# The density across crystals that contain phosphorus and the crystal closest to a target

We search 16 crystals that contain phosphorus for a density of 3.459 g/cm³, within 0.200 g/cm³, calculating one candidate after another with LDA in SIESTA.

Listed below is the known mean atomic mass for each of the candidates.

<table>
<tr><th>candidate</th><th>structure</th><th>mean atomic mass (u)</th></tr>
<tr><td>AlGa2AsP2</td><td>Imm2</td><td>51</td></tr>
<tr><td>SrRu2P2</td><td>I4/mmm</td><td>70</td></tr>
<tr><td>SnPbPCl</td><td>P2/m</td><td>98</td></tr>
<tr><td>InP</td><td>rock salt</td><td>73</td></tr>
<tr><td>AlInSbP</td><td>R3m</td><td>74</td></tr>
<tr><td>RhP4</td><td>Immm</td><td>45</td></tr>
<tr><td>AlB2PN2</td><td>I-4m2</td><td>18</td></tr>
<tr><td>VPO4</td><td>Cmmm</td><td>24</td></tr>
<tr><td>WMo4As4P</td><td>Cm</td><td>90</td></tr>
<tr><td>In4As3P</td><td>Amm2</td><td>89</td></tr>
<tr><td>BaNaInP2</td><td>P-4m2</td><td>67</td></tr>
<tr><td>In2W2GeP</td><td>Amm2</td><td>117</td></tr>
<tr><td>RuP2</td><td>Pnnm</td><td>54</td></tr>
<tr><td>Ga5As4P</td><td>R3m</td><td>68</td></tr>
<tr><td>Sb2PIO</td><td>P4/nmm</td><td>83</td></tr>
<tr><td>GaAuAsP</td><td>R3m</td><td>93</td></tr>
</table>

Earlier results for crystals that contain phosphorus show that those with a higher mean atomic mass mostly have a higher density. We use this to choose the next candidate. For Sb2PIO, the first candidate, the density is 5.550 g/cm³. Too high. We move to a lower mean atomic mass and take RuP2, with 54 u, which gives 6.378 g/cm³. Against the rule of thumb, RuP2 landed further from the target. The mean atomic mass clearly is not the whole story, so we keep going. Since that is too high, we choose AlB2PN2, with a lower mean atomic mass of 18 u, and obtain 3.264 g/cm³. So this crystal is the one we were looking for.